**Searching crystals of space group R3 for a given band gap**

Candidates: 8 crystals of space group R3. Target band gap: 3.00 eV, within 0.10 eV. Method: PBE in SIESTA, one candidate at a time. The structures were relaxed beforehand with r2SCAN.

Below, each candidate appears with its known mean atomic mass.

<table>
<tr><th>candidate</th><th>mean atomic mass (u)</th></tr>
<tr><td>Cd2SiSnO6</td><td>46.8</td></tr>
<tr><td>Al3Pd4Si</td><td>66.8</td></tr>
<tr><td>Al3Pd4Sn</td><td>78.2</td></tr>
<tr><td>Al3Pd4Pb</td><td>89.2</td></tr>
<tr><td>Al3Pd4Ge</td><td>72.4</td></tr>
<tr><td>LaScFeBiO6</td><td>54.5</td></tr>
<tr><td>MgHfCdGeO6</td><td>48.4</td></tr>
<tr><td>Mg2TiGeO6</td><td>26.5</td></tr>
</table>

Among crystals of space group R3, a higher mean atomic mass mostly goes with a smaller band gap. Earlier results show this. The choice of candidate follows it.

Al3Pd4Ge is calculated first. It gives 0.00 eV.

The value lies below the target. A candidate with a lower mean atomic mass is needed. Mg2TiGeO6, at 26.5 u, gives 3.25 eV.

Too high. MgHfCdGeO6, with a higher mean atomic mass of 48.4 u, comes next. It yields 3.06 eV.

This is the crystal sought. The search ends after three runs.